Effect of biaxial strain in the (001) plane on the mean nearest-neighbour distance of FeS2 (Pnnm)

The aim is to find the biaxial strain in the (001) plane at which the mean nearest-neighbour distance of FeS2 (Pnnm) reaches 2.2379 Å, within 0.0020 Å. This is determined by calculations with PET-MAD-S 1.6 in UPET 0.3.1. No settings other than -1, 0, +1 and +2 % are accessible to calculation.

The search begins at −1 %, where the result is 2.1865 Å. At this stage the result was too low. It is known that stretching a crystal usually moves its atoms apart. Accordingly, the search moved to +1 %, where the calculated value was 2.2222 Å. Drawing a straight line through the two latest results gives about +1.9 % for the target. The run is made at +2 %, the nearest available setting, and yields 2.2365 Å. This result lies within the tolerance, and the search ended.